# Screening films that contain arsenic for a target band gap

The band gap of 12 films that contain arsenic is to be calculated with PBE in GPAW, one candidate at a time, until one meets 1.091 eV within 0.070 eV. Earlier calculations provide the mean nearest-neighbour distance for every candidate, as summarised below.

```
candidate	crystal structure	film	mean nearest-neighbour distance (Å)
Ba2AlAs(010)	Amm2	10.2 Å	3.0077
Na3AsSe4(100)	P-42_1c	18.6 Å	2.6009
AlGa2AsP2(11-20)	P3m1	9.8 Å	2.3920
Al2AsP(11-20)	P3m1	9.9 Å	2.3826
Al3Ga2SbAs4(11-20)	R3m	4.1 Å	2.4532
ZnGeAs2(110)	I-42d	6.1 Å	2.4413
MoAs(100)	Pnma	6.1 Å	2.5527
GaAs(11-20)	NiAs type	5.6 Å	2.5304
NiAs(10-10)	NiAs type	9.5 Å	2.3969
Ti2AlAs(100)	Imm2	6.9 Å	2.5623
Ga3AlAs4(11-20)	P3m1	8.1 Å	2.4615
Al3AsP2(010)	Imm2	11.8 Å	2.3779
```

The choice of candidates was guided by earlier results for films that contain arsenic, in which a larger mean nearest-neighbour distance mostly came with a smaller band gap.

1. Starting with Ti2AlAs(100), the calculated band gap is 0.000 eV.
2. Since the result lies below the target, we turn to a crystal with a smaller mean nearest-neighbour distance, namely Al3AsP2(010) (2.3779 Å), which yields 1.081 eV.

That places it within the tolerance, and the search concludes after two runs.